**Crystals of three elements: matching a target mean nearest-neighbour distance**

Target: a mean nearest-neighbour distance of 2.3777 Å, within 0.0400 Å. The candidates are 17 crystals of three elements. Their mean nearest-neighbour distance is calculated one by one with MACE-MPA-0 in MACE. The mean atomic mass of every candidate is already known. It is listed below.

| candidate | mean atomic mass (u) |
|---|---|
| Ni2PI (Pmn2_1) | 68.8 |
| NiSi3P4 (I-42m) | 33.4 |
| HfTa3O8 (I4/mmm) | 70.8 |
| NaTa2O5 (Cmmm) | 58.1 |
| AlAuS2 (R-3m) | 72.0 |
| Al3AsP2 (I-4m2) | 36.3 |
| Na2Si2O5 (Ccc2) | 20.2 |
| Sc3Co2Ge3 (Cmcm) | 58.8 |
| Fe3Pd4Pt (P4/mmm) | 98.5 |
| Ca3PbSe4 (Pmmm) | 80.4 |
| PtIrO4 (Pmmm) | 75.2 |
| TaMn2B6 (P6/mmm) | 39.5 |
| Mg3Zn3P4 (P-43m) | 39.3 |
| Ga2PbO4 (Cc) | 58.7 |
| Ba2In2O5 (Pmm2) | 64.9 |
| PbSnS2 (Fd-3m) | 97.5 |
| InCoCu (P6_3/mmc) | 79.1 |

Earlier results for crystals of three elements show a trend. Those with a higher mean atomic mass mostly have a larger mean nearest-neighbour distance. This guides the choice. The rule applies only to crystals of three elements.

The first candidate is Mg3Zn3P4. Its mean nearest-neighbour distance comes out at 2.5134 Å. That is too high. The next candidate has a lower mean atomic mass. It is NiSi3P4, with a mean atomic mass of 33.4 u. It gives 2.1973 Å. A straight line through the last two results puts the target at a mean atomic mass of about 36.8 u. Of the remaining candidates, Al3AsP2 comes nearest, at 36.3 u. It gives 2.3967 Å. The match is found. The search ends here, after three runs.